From a set of 16 point defects in crystals that contain carbon, a crystal with a substitution energy of -1.27 eV (tolerance 0.30 eV) is sought. The calculations are carried out with PBEsol in VASP, for one candidate at a time.

Previous calculations give the following values of the change in volume per atom for the candidates.

| candidate | crystal structure | defect | change in volume (%) |
|---|---|---|---|
| HfNbC2 | P-6m2 | Si-doped, cell of 36 atoms | 2.83 |
| VC | rock salt | Sc-doped, cell of 32 atoms | 1.91 |
| LiCdC12 | P6/mmm | Pb-doped, cell of 56 atoms | -3.57 |
| NbC | I4/mmm | N-doped, +1.6% biaxial strain in the (001) plane, cell of 32 atoms | -0.01 |
| Nb2CS | P6_3/mmc | P-doped, cell of 32 atoms | 2.76 |
| YB2C2 | P4/mbm | La-doped, cell of 40 atoms | 1.85 |
| Hf2TiCN2 | P-3m1 | Zr-doped, cell of 24 atoms | 0.43 |
| SnGeSiC | P6_3mc | In-doped, cell of 32 atoms | 1.46 |
| SiCO4 | I4_1md | P-doped, cell of 24 atoms | 3.03 |
| ZrHf2CN2 | P3m1 | S-doped, cell of 24 atoms | 2.95 |
| LaC2 | I4/mmm | B-doped, cell of 24 atoms | 1.20 |
| ZrWCS | P-6m2 | O-doped, cell of 32 atoms | -2.18 |
| TiNbC2 | R-3m | P-doped, cell of 28 atoms | 3.27 |
| Zr4CN3 | P2/m | Cl-doped, cell of 32 atoms | 2.90 |
| Hf2Ti6CN7 | I4/mmm | Pb-doped, cell of 32 atoms | 4.35 |
| Ge2PbC3 | P3m1 | B-doped, cell of 24 atoms | -4.48 |

The search is guided by earlier results for point defects in crystals that contain carbon: in these, a larger change in volume per atom is mostly accompanied by a higher substitution energy. The initial calculation, for Zr-doped Hf2TiCN2, returns 0.20 eV. Too high, so N-doped NbC is tried next, with a smaller change in volume per atom of -0.01 %. Its result is -1.36 eV. This crystal therefore meets the target of -1.27 eV within the tolerance and is the one sought.